The aim here is to find the thickness of a film with (100) faces at which the mean nearest-neighbour distance of TiW (Cmmm) reaches 2.6533 Å, to within 0.0020 Å. This was done with calculations using SevenNet-l3i5 in SevenNet 0.13.0. In practice, runs were possible at the following settings and no others: 6.3, 7.9, 9.4 and 11 Å.

A first run was made at 9.4 Å, and the result is 2.6583 Å. The value is above the target, but with only one result the direction is unclear, so I tried 6.3 Å next, which gives 2.6260 Å.

The results at 6.3 Å and 9.4 Å are on either side of the target, so 7.9 Å was chosen next. This gives 2.6536 Å. The result is within the tolerance of the target, so the search finished after three runs.